Which of 14 crystals that contain titanium has an effective electron mass of 0.71 mₑ, within 0.05 mₑ? To answer this, the effective electron mass of one candidate after another is calculated with PBE in CP2K 2026.2. The geometries of the crystals come from an earlier relaxation with PBEsol. Earlier calculations provide the band gap for every candidate. These values are collected in the following table.

| candidate | structure | band gap (eV) |
|---|---|---|
| BaTiSnPbO6 | I-4 | 2.9 |
| HfTi3O8 | Pm | 3.0 |
| HfTi2SiO8 | Pmm2 | 1.7 |
| Sr3Zr2TiO9 | Cmmm | 2.6 |
| NaLaTi2O6 | P4/mmm | 1.9 |
| Ti2Pt2SiGe | R3m | 1.0 |
| TiO2 | P6_3/mmc | 3.3 |
| Ba6TiSiO10 | I-42m | 2.9 |
| SrMgHfTiO6 | Pmm2 | 2.7 |
| Hf3TiO8 | I-42m | 3.4 |
| BaSrZrTiO6 | P4/n | 2.5 |
| TiSiO4 | Pmn2_1 | 1.6 |
| Zr2TiGeO8 | C2/m | 1.5 |
| La2Ti2O7 | Fd-3m | 2.9 |

In earlier results for crystals that contain titanium, candidates with a larger band gap have mostly had a larger effective electron mass. This is used here to narrow the choice.

For NaLaTi2O6, the first candidate, the result is 0.59 mₑ. The value is below the target. The next candidate therefore has a larger band gap: BaSrZrTiO6, at 2.5 eV, gives 0.63 mₑ. Since the last result is too low, Sr3Zr2TiO9 is chosen next for its larger band gap of 2.6 eV. The calculation gives 0.67 mₑ. This is the crystal the search was looking for, so no further candidates need to be checked.